Progress on finding a wanted volume per atom among crystals that contain oxygen

Our aim is a crystal with a volume per atom of 12.3 Å³, within 0.3 Å³, among 11 crystals that contain oxygen. We calculate candidates one after the other with r2SCAN in VASP. We already know the mean atomic mass of all candidates, as the following table shows.

```
candidate	structure	mean atomic mass (u)
CeO2	Immm	57
In6WO12	R-3	56
CaVAgO4	Pnma	38
NiO	CsCl type	37
Sr2MoNO6	I4/m	38
ZnH4C4O4	C2	14
CuBiSeO	P4/nmm	92
TiPbO4	I4_1/a	53
PbO2	P6/mmm	80
SnO	rock salt	67
O2F	antifluorite	17
```

The search relies on earlier results for crystals that contain oxygen, in which a higher mean atomic mass mostly comes with a larger volume per atom.

For NiO, the first candidate, we get 8.7 Å³.

Too low. We therefore turn to SnO, whose mean atomic mass is higher at 67 u, and obtain 16.4 Å³.

By linear estimate from the last two results, the target lies near a mean atomic mass of 51 u. The closest remaining candidate, TiPbO4 at 53 u, gives 11.6 Å³.

A linear estimate from the last two results suggests a mean atomic mass of roughly 55 u. The closest remaining candidate is In6WO12, with 56 u, whose calculation yielded 12.4 Å³.

With this result the crystal matches 12.3 Å³, and the search stops after four runs.